# The lattice parameter a of Li2BiSbS4 (Pmma) as a function of pressure

At which pressure does the lattice parameter a of Li2BiSbS4 (Pmma) reach 5.540 Å, within 0.002 Å? Calculations with r2SCAN in VASP 6.6.1 are used to answer this. Calculations are available at 0, 0.5, 1 and 1.5 GPa and at no other settings.

We begin at 0 GPa, where the calculation yields 5.556 Å. It is known that pressure usually shortens the lattice parameters. Given a value that is too high, the search turns to 0.5 GPa, where the result is 5.541 Å. Here the result agrees with the target of 5.540 Å to within the tolerance, and the search closes after two runs.